Finding a crystal with a target volume per atom among crystals of three elements

Which of 11 crystals of three elements has a volume per atom of 13.05 Å³, within 0.40 Å³? We calculate the volume per atom of one candidate at a time with PET-OMAD-S in UPET.

We already know the mean atomic mass for all candidates. Here are the values.

| candidate | mean atomic mass (u) |
|---|---|
| Ti3SiGe2 (P6_3/mmc) | 53 |
| Pd2SiGe (P2_1/m) | 78 |
| Zr2AlN (P6_3/mmc) | 56 |
| KNbO3 (R3m) | 36 |
| Re3MoO12 (P4/mmm) | 53 |
| Pt3WSi4 (Pm) | 110 |
| AlIn3As4 (I-42m) | 84 |
| Ti3SiO8 (C2/m) | 25 |
| MgInGe (half-Heusler) | 71 |
| Pb2NCl (R-3m) | 116 |
| LaAu2Si2 (I4/mmm) | 118 |

Earlier results for crystals of three elements show that those with a higher mean atomic mass mostly have a larger volume per atom as well. This trend guides the choice of candidates. The first candidate is Zr2AlN, and its volume per atom comes out at 16.07 Å³. To bring the value down, we try KNbO3, with a mean atomic mass of 36 u, which is lower. It returns 12.87 Å³. This crystal fits the target, and the search finishes after two runs.